### Finding the isotropic strain that gives W (bcc) a target shortest interatomic distance

The aim is to find the isotropic strain at which W (bcc) has a shortest interatomic distance of 2.813 Å to within 0.004 Å, using r2SCAN in the unnamed plane-wave code. Only 0, +1.5, +2.5 and +3 % can be used as settings for the runs.

The first run, at 0 %, gives 2.744 Å.

The value so far is too low. Since stretching the lattice lengthens the bonds, the next run uses +2.5 %, which gives 2.813 Å.

That falls within the tolerance, which ends the search after two runs.